# A search among crystals of space group Imm2 for a chosen density

This search aimed to find, among 12 crystals of space group Imm2, one whose density came within 0.1 g/cm³ of 3.2 g/cm³. Each candidate was calculated in turn with PBE using VASP 6.6.1.

The search made use of the mean atomic mass, known for every candidate, as listed in the following table.

| candidate | mean atomic mass (u) |
|---|---|
| ZnGe2N4 | 38.10 |
| MgSi4N2 | 23.52 |
| AlN | 20.49 |
| Mg8H | 21.72 |
| Cd2S5 | 55.02 |
| NbP | 61.94 |
| Al2GaN3 | 27.62 |
| AlAs | 50.95 |
| AlP | 28.98 |
| NaI | 74.95 |
| SiC | 20.05 |
| Ga2InAs3 | 79.84 |

The choice was guided by earlier results for crystals of space group Imm2, in which a higher mean atomic mass mostly went with a higher density. For the first candidate, NbP, the calculation gave a density of 6.4 g/cm³. This was too high, so a crystal with a lower mean atomic mass was tried next: SiC, with a mean atomic mass of 20.05 u. It gave 3.2 g/cm³. With this result the crystal being looked for had been found, after two runs.